### Ga6Se7 (P2_1/m): volume per atom against pressure

The volume per atom of Ga6Se7 (P2_1/m) should come to 18.79 Å³, within 0.20 Å³. Runs with LDA in CP2K search for the pressure that gives it. The only available settings are 0, 2, 4 and 8 GPa.

The first run, at 0 GPa, gives 20.73 Å³.

Because pressure lowers the volume per atom, a value that is too high points to 2 GPa as the next setting. It gives 20.01 Å³.

A straight line through the two latest runs hits the target at about 5.4 GPa. At 4 GPa, the nearest available setting, the result is 19.40 Å³.

Right direction, not far enough. Next is 8 GPa, which gives 18.45 Å³.

The results for 4 GPa and 8 GPa lie on either side of the target 18.79 Å³, but neither is within tolerance. The closest is 8 GPa at 18.45 Å³. A straight line between the two results reaches the target at about 6.6 GPa.